Exercise: the strain along [010] under uniaxial stress that gives ZrWS2 (Pmm2) a chosen mean nearest-neighbour distance

Exercise: at which strain along [010] under uniaxial stress does the mean nearest-neighbour distance of ZrWS2 (Pmm2) reach 2.5325 Å, within 0.0009 Å? Calculations with rev-vdW-DF2 in CP2K answer this. The search is restricted to -3, -2, -1 and 0 %, since no other settings can be run.

Start at -2 %: the result is 2.5194 Å.

Because stretching a crystal usually moves its atoms apart, a result that is too low calls for 0 % next. It gives 2.5320 Å. This matches 2.5325 Å within the tolerance, which ends the search.